HSE06 calculations in VASP are used to find the share of O replaced by H that gives TiO2 (I4_1/amd) a maximum gap near the Fermi level of 3.559 eV. A result within 0.006 eV counts as a match. The geometries used here come from an earlier relaxation with r2SCAN. Runs are available only at 0, 2.78, 5 and 12.5 %.

At 12.5 %, the first result is 2.957 eV. An extreme setting was tried first. The value it gave was too low. Only one direction is left open. With 2.78 %, the value is 3.575 eV. Between 2.78 % and 12.5 % the value crosses the target. 5 % is chosen from that interval. The result there is 3.561 eV. That is within the allowed distance from 3.559 eV. The search is complete. Interpolating between runs gives about 5.02 % for exactly 3.559 eV.